For Mg3NF3 (Pm-3m), the goal is a band gap of 3.478 eV within 0.020 eV, and the biaxial strain in the (111) plane that gives it is sought through LDA calculations in Quantum ESPRESSO. The available settings were limited to -1.2, 0, +1.2 and +2.4 %.

At 0 %, the first run yields 3.852 eV.

Since the value is above the target and a single run gives no direction, a second run follows at -1.2 %, giving 3.923 eV.

The last step went the wrong way, so the next run is at +1.2 %, on the other side. It gives 3.660 eV.

The last two runs, joined by a straight line, point to about +2.9 %. The run is made at +2.4 %, the nearest available setting, with a result of 3.468 eV.

With this value inside the tolerance, the search stops after four runs.